Calculations with SevenNet, using SevenNet-l3i5, are performed candidate by candidate in order to find which of 8 crystals with the rock-salt structure has a lattice parameter a of 5.51 Å, within 0.08 Å.

For each candidate, the mean atomic mass is available beforehand, as shown below.

| candidate | mean atomic mass (u) |
|---|---|
| ScAs | 59.94 |
| WC | 97.93 |
| HoSb | 143.34 |
| SiC | 20.05 |
| RbI | 106.18 |
| InAs | 94.87 |
| NaCl | 29.22 |
| HoBi | 186.95 |

Which candidate to try is decided with reference to crystals with the rock-salt structure, for which earlier work shows that a higher mean atomic mass is mostly accompanied by a larger lattice parameter a.

First in line is RbI, with a calculated lattice parameter a of 7.50 Å.

To lower the result, a candidate with a lower mean atomic mass is needed, and SiC (20.05 u) is calculated next, giving 4.05 Å.

A linear estimate places the target at a mean atomic mass of about 56.50 u, and the remaining candidate nearest to it is ScAs, whose mean atomic mass is 59.94 u. Its result is 5.49 Å.

This is the crystal that was sought, and the search ends after three runs.